To find which of 16 crystals that contain nickel reaches a density of 14.443 g/cm³ within 0.300 g/cm³, the candidates are calculated one after another with the unnamed plane-wave code at the r2SCAN+rVV10 level. The mean atomic mass of every candidate is already known and is listed in the following table.

| candidate | structure | mean atomic mass (u) |
|---|---|---|
| ZrNi6Si4 | P-6m2 | 51 |
| NiIrGe2 | Pmc2_1 | 99 |
| NiRuSi2 | Pmn2_1 | 54 |
| ScZnNi | Cmcm | 56 |
| TiAlNiCu | F-43m | 49 |
| Sr2NiCuP2 | P-6m2 | 60 |
| Zn2NiO3 | P-3m1 | 40 |
| GaNi4Sn2Sb | I4/mmm | 83 |
| NiC6 | P6/mmm | 19 |
| LaYNi2C4 | Pmm2 | 49 |
| La2Ni2Sn | P4/mbm | 103 |
| AlNi4Ge3 | Im-3m | 60 |
| NiRuGe2 | P2_1 | 76 |
| CoNi3Si4 | Pm | 43 |
| ZrNiGe2 | P4/nmm | 74 |
| Ta6AlNi | Pm-3 | 146 |

Among crystals that contain nickel, earlier results indicate that a higher mean atomic mass mostly goes together with a higher density, which served as a guide in selecting the next candidate.

Calculated first, NiRuSi2 has a density of 7.083 g/cm³. Since the target is undershot, the next candidate is Ta6AlNi, whose mean atomic mass is higher at 146 u, and it returns 14.605 g/cm³. The crystal thus satisfies the requirement, and the search concluded after two runs.